# Share of S replaced by Te needed for a given density in Cu2SeS (P3m1)

We look for the share of S replaced by Te that brings the density of Cu2SeS (P3m1) to 5.647 g/cm³, within 0.040 g/cm³, using PBEsol calculations in VASP 6.6.1. The accessible settings are limited to 0, 33.3, 66.7 and 100 %.

Starting at 100 %, the result is 6.459 g/cm³.
An extreme setting was tried first, and its value is too high. The search therefore moves to the remaining side, starting with 66.7 %, which yields 6.245 g/cm³.
The change was in the right direction but too small, so the next run is further on, at 33.3 %. It gives 5.953 g/cm³.
Not far enough yet. At 0 %, further in the same direction, the result is 5.647 g/cm³.
This lies within the tolerance of the target, so no further run is needed. Total: four runs.